**Finding the pressure that gives Si2N2O (Cmc2_1) the band gap we want**

Which pressure gives Si2N2O (Cmc2_1) a band gap of 5.658 eV, to within 0.030 eV? We find out by calculating with revPBE+D3(BJ) in Quantum ESPRESSO. We don't relax the structures in these runs. That step uses PBE, a different method, and happens first. The settings we can actually compute are 0, 5, 10 and 15 GPa, and that is the full list.

Our first try is at 0 GPa, and it comes out at 5.106 eV. Starting at an end of the range, we get a value that is too low. That leaves one direction to search in. 10 GPa comes next and gives 5.663 eV. At 10 GPa we get 5.663 eV, which meets the target of 5.658 eV, after two runs in all.